At which share of Co replaced by Cu does the lattice parameter c of TaNbCo6 (P4/mmm) reach 7.079 Å, to within 0.009 Å? Calculations with PBE in VASP 6.6.1 are used to find out. Calculations can be run only at the following settings: 0, 4.17, 8.33 and 16.67 %.

At 4.17 %, the starting point, the result is 7.220 Å.
The result exceeds the target, but it does not tell us which way to go. A second run at 16.67 % gives 7.077 Å.
At 16.67 %, with 7.077 Å, the target of 7.079 Å is met. This took two runs.